For GaInN2 (Cm), the share of Ga replaced by Al giving a lattice parameter b of 3.288 Å, within 0.003 Å, is located through PET-MAD-S 1.6+D3(BJ) calculations in UPET 0.3.1. The answer must come from runs at 0, 33.3, 66.7 and 100 %, since these are the only settings that can be computed.

A first calculation at 66.7 % yields 3.303 Å. Above target, direction unknown. Next run at 100 %: 3.287 Å. With this result inside the tolerance, the search ends. It took two runs.